## Screening of crystals that contain gallium by formation energy

Task: among 11 crystals that contain gallium, find one with a formation energy of −0.51 eV/atom ± 0.04 eV/atom. Candidates are calculated one by one with MACE-MPA-0+D3(BJ) in MACE. From earlier calculations, the volume per atom is available for every candidate. These values are tabulated below.

| candidate | volume per atom (Å³) |
|---|---|
| Al3Ga2InAs5P (Cm) | 23.218 |
| Al4GaSb5 (R3m) | 28.881 |
| Li4GaIn3Se8 (R3m) | 24.916 |
| AlGaAsP (Pm) | 21.460 |
| GaIn3Te2Se2 (P3m1) | 31.172 |
| Ga4In3Sb4As3 (R3m) | 28.681 |
| Al7Ga2InP10 (Pm) | 20.719 |
| GaAgCl4 (C2/m) | 23.741 |
| AlGaInP3 (C222_1) | 22.050 |
| K3GaO3 (C2/m) | 17.794 |
| Al4GaAs5 (Imm2) | 22.800 |

The selection was guided by earlier results for crystals that contain gallium, according to which those with a larger volume per atom mostly have a higher formation energy.

For AlGaAsP, taken first, the formation energy is found to be −0.43 eV/atom. The value exceeds the target. A smaller volume per atom is chosen, that of Al7Ga2InP10 (20.719 Å³), giving −0.50 eV/atom. With this result the search ends, since this crystal is the one being looked for.